Setting the in-plane stress of Si11Sn (C222) through adjustment of the biaxial strain in the (001) plane

The aim is to find the biaxial strain in the (001) plane at which the in-plane stress of Si11Sn (C222) reaches -1.86 GPa, to within 0.30 GPa. This is answered with r2SCAN calculations in VASP. Runs may be carried out at -1.6, -0.8, +0.8 and +1.6 %, and at no other settings.

A first calculation at +1.6 % returns 3.07 GPa. The value so far is too high. Since more stretching needs more tensile stress, the next setting lies on the side this indicates, and +0.8 % gives 1.60 GPa. On a linear estimate from the two most recent runs, the target lies near -1.08 %. A run at -0.8 %, the nearest available setting, gives -1.87 GPa. The search therefore stops at -0.8 %, where the value of -1.87 GPa meets the target of -1.86 GPa. In all, three runs were needed.